Here I determine the share of Pt replaced by Ni at which AuPdPt2 (Pmm2) reaches a volume per atom of 14.1 Å³, within 0.1 Å³, by calculation with PBE in VASP. Runs are only possible at 0, 25, 50, 75 and 100 %.

A first run at 25 % yields 15.7 Å³. The value is above the target. To learn which direction lowers it, I run a second point at 50 % and get 15.1 Å³.

A linear estimate from the last two runs puts the target at about 92 %. I use the nearest setting, 100 %, and obtain 14.1 Å³. The result lies within the tolerance, and I end the search.